The aim was a density of 3.600 g/cm³ for Na2MoO4 (spinel), within 0.008 g/cm³, by adjusting the biaxial strain in the (001) plane. All runs were PBEsol calculations in the unnamed plane-wave code. The calculations can only be run at -1, 0, +1 and +2 %.

Starting at 0 %, I obtained 3.646 g/cm³.

So far the value had come out too high. As stretching a crystal usually lowers its density, the sensible next step was +2 %, and that run gave 3.546 g/cm³.

A straight line through the last two runs reaches the target at about +0.9 %. The nearest available setting is +1 %, which gave 3.596 g/cm³.

That falls within the tolerance, so no further runs were needed.